Choosing the share of Na replaced by Li that gives Na2CO3 (C2/m) a target mean nearest-neighbour distance

In this exercise we ask at which share of Na replaced by Li the mean nearest-neighbour distance of Na2CO3 (C2/m) reaches 1.698 Å, within 0.007 Å. We answer it with MACE-MPA-0 calculations in MACE. Keep in mind that results can be obtained for 0, 25, 50 and 100 % only, so those are the settings we can check.

Our first try is at 50 %, and it comes out at 1.600 Å. The value is below the target, but a single run does not show the direction. A second run at 0 % gives 1.700 Å. The result falls within the tolerance, so the search is finished after two runs.